## Matching a set effective hole mass within crystals that contain zinc

The aim is to find, among 12 crystals that contain zinc, one with an effective hole mass of 1.034 mₑ, within 0.070 mₑ. Candidates are calculated one by one with r2SCAN in the unnamed plane-wave code. All calculations start from structures previously relaxed with PBEsol. The table lists the minimum direct gap of every candidate, taken from earlier calculations.

```
candidate	structure	minimum direct gap (eV)
V2ZnO6	C2	2.951
Zn4Cd3SnO8	Cm	1.504
ZnCdTe2	P3m1	1.357
ZnSn5O6	Cm	1.147
Mg3Zn2O5	R-3m	3.121
ZnCd3HgTe5	Cm	0.939
Zn2TeSe	P2	1.059
Zn3TeO6	R3	1.915
ZnPb6Te7	R-3m	0.816
Zn2CdHgS4	P3m1	1.256
ZnPb6Se7	R-3m	0.453
Zn5Te2S3	C2	2.130
```

The choice follows a trend seen in earlier results for crystals that contain zinc: where the minimum direct gap is larger, the effective hole mass is mostly larger. Run 1 is Zn3TeO6. Its effective hole mass is 1.907 mₑ. Since the value is above the target, a candidate with a smaller minimum direct gap follows: ZnCd3HgTe5, at 0.939 eV. Result: 0.177 mₑ. The straight line through the last two results reaches the target at a minimum direct gap of about 1.422 eV, and ZnCdTe2 (1.357 eV) is closest among those left. It gives 0.305 mₑ. Since the value is below the target, a candidate with a larger minimum direct gap follows: Zn4Cd3SnO8, at 1.504 eV. Result: 1.039 mₑ. This is the crystal sought, and the search ends.